We look for a crystal among 9 crystals of space group I4/mmm that contain selenium whose Young's modulus is 43.83 GPa, to within 0.90 GPa. Each candidate is calculated in turn with PET-MAD-S 1.6, using UPET 0.3.1.

The table below gives the formation energy of the candidates, as obtained in earlier calculations.

| candidate | formation energy (eV/atom) |
|---|---|
| SnPb4Se5 | -0.63 |
| ThGeSe | -1.50 |
| Ba2HfSe4 | -2.06 |
| Pb8Te4Se3S | -0.56 |
| ZnPb2TeSe2 | -0.50 |
| SnPb3Te2Se2 | -0.50 |
| Sr2HfSe4 | -1.88 |
| MgPb2TeSe2 | -0.79 |
| SnPb2TeSe2 | -0.54 |

Since earlier results for crystals of space group I4/mmm that contain selenium show that a higher formation energy mostly goes with a lower Young's modulus, the formation energy serves as a guide in this search.

Starting with MgPb2TeSe2, we obtain a Young's modulus of 45.60 GPa.

To bring the value down, we go to a higher formation energy. The candidate SnPb4Se5, at -0.63 eV/atom, gives 58.93 GPa.

Against expectation, the result for SnPb4Se5 is further off. The formation energy is only a rough guide, and the search proceeds. Since the value is too high, the next candidate is ZnPb2TeSe2, with a higher formation energy of -0.50 eV/atom. Its result is 43.59 GPa.

This is the crystal that was looked for, so the search ends here.